**How biaxial strain in the (001) plane controls the volume per atom of Sr2PdO3 (Immm)**

We look for the biaxial strain in the (001) plane that gives Sr2PdO3 (Immm) a volume per atom of 16.44 Å³, to within 0.04 Å³. Each run is a PBE calculation in VASP 6.6.1. Each run must use one of the listed settings. These are 0, +1.2, +2.4 and +3.6 %.

The first run, at 0 %, gives 15.53 Å³.

We know that stretching a crystal usually gives it more volume. The current value is too low. This points to +1.2 % as the next setting. The result is 15.82 Å³.

A straight line through the last two runs reaches the target near +3.8 %. The closest available setting is +3.6 %. It gives 16.41 Å³.

That is close enough to 16.44 Å³. The search stops after three runs.